This search targets an elastic constant C11 of 58.9 GPa (within 10.0 GPa) among 14 crystals that contain platinum. I calculate candidates one by one with PET-OMat-S in UPET 0.3.1. The volume per atom of each candidate is known from earlier calculations and is listed in the table below.

| candidate | structure | volume per atom (Å³) |
|---|---|---|
| NaInPtPb | F-43m | 21.390 |
| Ag4Pt | Im-3m | 22.888 |
| Ti2AlPt2P | R3m | 17.475 |
| TiPt2Mo5 | P-4m2 | 15.691 |
| Au5Pt3 | P4mm | 16.971 |
| Ni2PdPt | I4/mmm | 13.236 |
| Al4CoNiPt2 | P4/mmm | 13.378 |
| Pt2WMo | P4/mmm | 15.480 |
| Au3Pt4 | R3m | 16.503 |
| Na4PdPtC4 | P-3m1 | 18.607 |
| CrPtTe2 | P-3m1 | 21.898 |
| Fe2Co2Pt3 | I4mm | 13.348 |
| Hf2NiPtSn2 | R3m | 20.375 |
| Ti2VPt | Heusler | 15.181 |

I guide the selection by a trend seen in earlier results for crystals that contain platinum: a larger volume per atom mostly comes with a lower elastic constant C11.

Ti2AlPt2P is calculated first and gives 209.6 GPa.

The result exceeds the target. I therefore choose NaInPtPb, whose volume per atom is larger at 21.390 Å³, and obtain 72.3 GPa.

The last two results, joined by a straight line, place the target at a volume per atom of roughly 21.772 Å³. I take CrPtTe2, whose volume per atom of 21.898 Å³ is closest, and obtain 113.7 GPa.

With CrPtTe2, the value moved away from the target. Evidently the volume per atom is not the only factor at play. Since the value is too high, the next candidate should have a larger volume per atom. I take Ag4Pt (22.888 Å³), which yields 64.3 GPa.

I find the target of 58.9 GPa met by Ag4Pt, with 64.3 GPa, after four runs.